## Selecting from crystals of space group R3m that contain sulfur by maximum zone-centre phonon frequency without LO shift

Which of 12 crystals of space group R3m that contain sulfur has a maximum zone-centre phonon frequency without LO shift of 445 cm⁻¹, within 5 cm⁻¹? We calculate the maximum zone-centre phonon frequency without LO shift for one candidate at a time, with Stillinger-Weber in LAMMPS 22 Jul 2025.

We already know the mean atomic mass for each candidate:

\begin{tabular}{lr}
\hline
candidate & mean atomic mass (u) \\
\hline
Zn2TeS & 72.60 \\
Cd5Se2S3 & 81.62 \\
Cd2TeS & 96.12 \\
Zn5Cd2SeS6 & 58.79 \\
Hg5Se4S & 135.09 \\
Zn3CdSe2S2 & 66.33 \\
Hg2TeS & 140.21 \\
Zn2Hg6Te6SeS & 138.18 \\
Zn4CdSeS4 & 58.11 \\
Zn5Te3S2 & 77.38 \\
Zn3Hg2Se2S3 & 85.14 \\
Cd5Se4S & 91.00 \\
\hline
\end{tabular}

Among crystals of space group R3m that contain sulfur, a higher mean atomic mass mostly goes with a lower maximum zone-centre phonon frequency without LO shift, as earlier results show. This guides our next pick. The search begins with Hg2TeS, at a maximum zone-centre phonon frequency without LO shift of 329 cm⁻¹. This is too low. So we pick a crystal with a lower mean atomic mass: Zn2TeS, with 72.60 u. It gives 419 cm⁻¹. We need a higher value, so we move to a lower mean atomic mass. Zn5Cd2SeS6 has 58.79 u and gives 457 cm⁻¹. A straight line through the two latest results points to a mean atomic mass near 63.15 u. The remaining candidate closest to this is Zn3CdSe2S2 (66.33 u). The calculation yields 448 cm⁻¹. This crystal fits the target of 445 cm⁻¹. We end the search here.